Search for the biaxial strain in the (10-10) plane that yields a specified mean nearest-neighbour distance in Ni3Sn2S2 (R-3m)

The biaxial strain in the (10-10) plane at which the mean nearest-neighbour distance of Ni3Sn2S2 (R-3m) reaches 2.3167 Å, within 0.0002 Å, is determined from calculations with PBEsol in VASP. The set of settings for which runs are possible is limited to -1, -0.5, 0, +0.5 and +1 %.

The search is started at 0 %, which yields 2.3152 Å. Because stretching a crystal usually moves its atoms apart, and the current value is too low, the search was moved to +1 %. There, 2.3170 Å was obtained. With the target between the values obtained at 0 % and +1 %, the next run is placed at +0.5 % and gives 2.3162 Å. Between the neighbouring settings +0.5 % and +1 %, the calculated values enclose the target of 2.3167 Å, yet neither is close enough to it. Of the two, +1 % is closer, giving 2.3170 Å. The target is estimated by linear interpolation to be reached near +0.81 %.